The band gap of Si2N2O (Cmc2_1) should reach 5.19 eV within 0.05 eV. The biaxial strain in the (010) plane is varied to find the point. Method: r2SCAN, program: VASP 6.6.1. Structures come from an earlier relaxation with PBE. Calculations can be done for -3, -1.5, 0, +1.5 and +3 % and for no other settings.

First setting 0 %. The value comes out as 5.44 eV. Above target. With one point the trend is unknown, so +1.5 % is tried next. Result: 5.17 eV. This is close enough. The search is complete after two runs.